At which thickness of a film with (001) faces does the mean nearest-neighbour distance of CrB (Cmcm) reach 1.9322 Å, within 0.0008 Å? Calculations with PET-OMat-S in UPET answer this. The data set covers 5.8, 7.2, 8.7 and 10.1 Å and no other settings.

At 8.7 Å, the first run gives 1.9445 Å. Too high. A single run gives no direction, so we try 10.1 Å. The result is 1.9473 Å. Wrong direction. A run at 7.2 Å, on the other side, gives 1.9444 Å. This is closer, but not close enough. We go further, to 5.8 Å. The result is 1.9321 Å. This matches the target of 1.9322 Å within the tolerance. The search stops after four runs.